Out of 10 crystals of space group I4_1/a that contain oxygen, the search looks for one with a formation energy of -1.7144 eV/atom ± 0.0800 eV/atom. Each candidate is calculated in turn with LDA in GPAW 26.7.0. For reference, the mean nearest-neighbour distances of the candidates, taken from earlier calculations, are as follows.

```
candidate  mean nearest-neighbour distance (Å)
CaMoO4                                  1.8580
InAsO4                                  1.7945
MoPbO4                                  1.8851
WPbO4                                   1.9000
ZrHfO4                                  2.0489
BiAsO4                                  1.8265
BaWO4                                   1.9184
HfTiO4                                  1.8811
BaMoO4                                  1.9039
SbAsO4                                  1.8198
```

Earlier results for crystals of space group I4_1/a that contain oxygen show that those with a larger mean nearest-neighbour distance mostly have a lower formation energy. This guides the choice of the next candidate.

The search starts with HfTiO4, which gives -3.6375 eV/atom. This result is too low. A crystal with a smaller mean nearest-neighbour distance is therefore next. This is InAsO4, with a mean nearest-neighbour distance of 1.7945 Å. It gives -1.6640 eV/atom. This value lies within the tolerance, which identifies the crystal sought. The search stops after two runs.